The question was which of 10 crystals that contain lithium had a maximum zone-centre phonon frequency without LO shift of 848 cm⁻¹, within 20 cm⁻¹. The maximum zone-centre phonon frequency without LO shift was calculated for one candidate at a time with MACE-MPA-0 in MACE 0.3.16.

For each candidate, the bulk modulus from earlier calculations is collected in the table below.

| candidate | structure | bulk modulus (GPa) |
|---|---|---|
| BaLi4N2 | I4_1/amd | 44.65 |
| LiAlPb2O6 | P-31m | 132.80 |
| CsLiTa2O6 | Fm-3m | 177.90 |
| LiZrNbCu | Pmm2 | 86.88 |
| RbLi2Sb | Heusler | 26.93 |
| Li8SiSnO8 | Amm2 | 82.53 |
| Li2ZnSnS4 | Pmn2_1 | 39.63 |
| NaLiNbSbS6 | R3 | 25.77 |
| Li4InAg2Bi | R3m | 35.38 |
| CaLiZn2 | F-43m | 38.25 |

Earlier results for crystals that contain lithium showed that those with a higher bulk modulus mostly had a higher maximum zone-centre phonon frequency without LO shift, and this guided the choice of candidates.

For the first candidate, NaLiNbSbS6, the calculation gave a maximum zone-centre phonon frequency without LO shift of 335 cm⁻¹.

The result was too low. A candidate with a higher bulk modulus was therefore chosen, LiAlPb2O6 at 132.80 GPa, and it gave 660 cm⁻¹.

As the result lay below the target, CsLiTa2O6 was taken next for its higher bulk modulus of 177.90 GPa, and it gave 838 cm⁻¹.

With this result the crystal being looked for had been found, after three runs.